Target band gap in crystals of space group Cmmm

Among 10 crystals of space group Cmmm, one with a band gap of 1.67 eV, within 0.10 eV, is sought. The band gap is obtained with G0W0@PBE in VASP, one candidate per run. Before the present calculations, each structure was relaxed with LDA.

Known values of mean atomic mass for all candidates are listed here.

| candidate | mean atomic mass (u) |
|---|---|
| HfSnO4 | 60.2 |
| TiSiO4 | 23.3 |
| ZrTi3O8 | 30.2 |
| Ta2O5 | 63.1 |
| BaZr2PbO6 | 62.3 |
| Sc3GaN4 | 32.6 |
| ZrSnO4 | 45.7 |
| Sc3AlN4 | 27.2 |
| HfGeO4 | 52.5 |
| Sc3InN4 | 38.2 |

For crystals of space group Cmmm, earlier results link a higher mean atomic mass with a larger band gap in most cases. Candidates are picked on that basis.

Sc3AlN4 is calculated first and gives 0.98 eV. Below target. Next is Sc3GaN4, chosen for its higher mean atomic mass (32.6 u), with the result 1.31 eV. Joining the two most recent results by a straight line indicates a mean atomic mass of about 38.5 u. Among those left, Sc3InN4 (38.2 u) lies nearest and gives 1.67 eV. The result matches the target of 1.67 eV within the tolerance, so this crystal is the one sought.